### LaC2 (I4/mmm): the share of C replaced by B required for a given lattice parameter c

The question was at which share of C replaced by B the lattice parameter c of LaC2 (I4/mmm) reaches 6.9977 Å, within 0.0040 Å. It was answered by calculations with r2SCAN in GPAW 26.7.0. Only 0, 25, 50, 75 and 100 % are available as settings for these runs.

The search was started at 75 %, where 6.9867 Å was obtained. Too low a value was obtained, and one run does not show which way to go. A second run at 25 % gave 6.7518 Å. This moved away from the target, and the next run was made on the other side, at 100 %. It gave 7.0044 Å. No setting was found that meets the tolerance. The target of 6.9977 Å lies between the results for the neighbouring settings 75 % and 100 %, but neither is close enough. The closest is 100 %, with 7.0044 Å. A straight line between the two results reaches the target at about 91 %.